## Choosing the biaxial strain in the (0001) plane for a desired volume per atom in CaMg2Sb2 (P-3m1)

At which biaxial strain in the (0001) plane does the volume per atom of CaMg2Sb2 (P-3m1) come to 27.4 Å³, within 0.1 Å³? This is determined here with LDA calculations carried out in GPAW. For this question, the available settings are 0, +1, +2 and +3 %. Runs at any setting in between cannot be made.

The initial run is made at +1 % and gives 27.0 Å³. So far the value is too low. Since stretching a crystal usually gives it more volume, the next setting should lie on the side that corrects this, and +2 % was chosen. It gave 27.4 Å³. This is within the tolerance, and the search ends here after two runs.